Control of the density of MnFe2Co2Ni7 (Amm2) by the biaxial strain in the (001) plane

The aim is to find the biaxial strain in the (001) plane that brings the density of MnFe2Co2Ni7 (Amm2) to 9.07 g/cm³ within 0.02 g/cm³. We calculate this with SevenNet-0 in SevenNet. We compute this quantity only at -3.6, -2.4, -1.2 and 0 %.

The search begins at 0 %, which yields 8.71 g/cm³. So far the value is too low. The known trend that stretching a crystal usually lowers its density points toward −1.2 %, and the run there produces 8.83 g/cm³. From a linear estimate, the target lies at about −3.6 %. The nearest setting we can use is −3.6 %, and it yields 9.08 g/cm³. The result meets the tolerance, and no further runs are needed.